Our target is a mean nearest-neighbour distance of 2.4879 Å for W2Se3S (C2/m), within 0.0010 Å, and the setting to vary is the biaxial strain in the (100) plane. Each run is an r2SCAN+D3(BJ) calculation in VASP. The choice is limited, as the calculations can be carried out only at 0, +1, +2 and +3 %.

A first calculation at 0 % comes out at 2.4664 Å. At this point the value is too low. It is well established that stretching a crystal usually moves its atoms apart, so +2 % is the sensible next step. It gives 2.4799 Å. The linear estimate from the two latest runs is about +3.2 %. Running at +3 %, the nearest possible setting, gives 2.4872 Å. With 2.4872 Å at +3 %, the target is met, after three runs in all.

Below, the runs are listed one by one, in the same order as they were performed.

```
strain (%)  mean nearest-neighbour distance (Å)
0                                        2.4664
2                                        2.4799
3                                        2.4872
```